The Grüneisen parameter of InP (zinc blende) depends on the pressure. The aim is a value of 0.46, within 0.02. The runs use PBEsol in VASP. Calculations are available only at 0, 2, 4 and 6 GPa.

A first calculation at 0 GPa yields 0.59. The first run used an extreme setting. Its value was too high. Only settings on one side remain. The next run uses 2 GPa. It gives 0.47. At 2 GPa the value of 0.47 lies close enough to 0.46. The search stops after two runs.